Among 10 crystals that contain niobium, we search for one with a linear thermal expansion coefficient at 300 K of 4.26 ×10⁻⁶/K, within 0.20 ×10⁻⁶/K, calculating each candidate in turn with r2SCAN in VASP 6.6.1.

The following table collects the shear modulus of each candidate, as known from earlier calculations.

```
candidate	shear modulus (GPa)
NbAl (Cmmm)	74
Ba2NbAlO6 (Fm-3m)	106
Ba2TiNbO6 (Fm-3m)	107
NbPtSi (Pnma)	92
NbSi (Cmcm)	106
NbW (Fd-3m)	73
ScNbO4 (P2/c)	69
BaSrNbAlO6 (F-43m)	113
NbGaO4 (P2/c)	84
NbPt (Pmma)	112
```

Among crystals that contain niobium, a higher shear modulus mostly goes with a larger linear thermal expansion coefficient at 300 K, according to earlier results. The search uses this to pick its next candidate. The first candidate is Ba2TiNbO6, and its linear thermal expansion coefficient at 300 K comes out at 8.39 ×10⁻⁶/K. To bring the value down, we try ScNbO4, with a shear modulus of 69 GPa, which is lower. It returns 3.92 ×10⁻⁶/K. A straight line through the last two results puts the target at a shear modulus of about 72 GPa. Of the remaining candidates, NbW comes nearest with 73 GPa, and it gives 5.48 ×10⁻⁶/K. After three runs, the search ends without a match. The results so far and the rule that guides the search put the shear modulus of the wanted crystal between 69 GPa and 73 GPa, yet none of the untried candidates falls in that range. The closest result belongs to ScNbO4, at 3.92 ×10⁻⁶/K.